### Picking one of the crystals of space group P-6m2 by its density

To find which of 13 crystals of space group P-6m2 had a density of 11.3 g/cm³ (tolerance 0.3 g/cm³), I calculated the density candidate by candidate using SevenNet 0.13.0 with SevenNet-0. The mean atomic mass of each candidate was already known and is listed below.

| candidate | mean atomic mass (u) |
|---|---|
| HgPb5Se2S4 | 127 |
| Co3Cu5Ru2 | 70 |
| RbCdCO3F | 40 |
| WMo2N3 | 70 |
| Al2GaInO6 | 33 |
| MnCo3 | 58 |
| W2Mo5N7 | 68 |
| NbMoN2 | 54 |
| TaNbCo6 | 78 |
| NbRh6Mo | 101 |
| HfGeO4 | 53 |
| LiSc4Pb | 66 |
| RbZnCO3F | 33 |

I relied on a trend seen in earlier results for crystals of space group P-6m2: a higher mean atomic mass mostly came with a higher density. The search began with Co3Cu5Ru2, for which I got 9.6 g/cm³. That was too low, so I took a crystal with a higher mean atomic mass next: NbRh6Mo, with a mean atomic mass of 101 u. It gave 11.4 g/cm³. The result was within the tolerance, so the search among the crystals ended here after two runs.